## The lattice parameter a of Nd2NiO4 (I4/mmm) as a function of pressure

For Nd2NiO4 (I4/mmm), which pressure brings the lattice parameter a to 3.8361 Å, give or take 0.0040 Å? We find out by running rigid-ion Morse in LAMMPS 22 Jul 2025. Keep in mind that the runs are limited to 0, 3, 6 and 9 GPa.

The first run, at 0 GPa, gives 3.9135 Å. We are too high at the moment. Recall that pressure usually shortens the lattice parameters. Following that, we try 6 GPa next, which gives 3.8585 Å. A straight line through the last two runs reaches the target at about 8.4 GPa. The nearest available setting is 9 GPa, and it gives 3.8351 Å. This lands close enough to 3.8361 Å, and we stop.